## Search over strain along [110] under uniaxial stress for a given uniaxial stress of ZrHfO4 (P-4m2)

The question addressed here is which strain along [110] under uniaxial stress gives ZrHfO4 (P-4m2) a uniaxial stress of -6.958 GPa, to within 0.700 GPa. Runs are carried out with MACE-MPA-0 in MACE. The available runs are restricted to -1.6, -0.8, +0.8 and +1.6 %.

At +0.8 %, the starting point, the result is 3.302 GPa.

It is known that more stretching needs more tensile stress. With the present value too high, the search therefore moves to -1.6 %, which returns -6.772 GPa.

With this the target of -6.958 GPa is met to within tolerance, and no further runs are needed.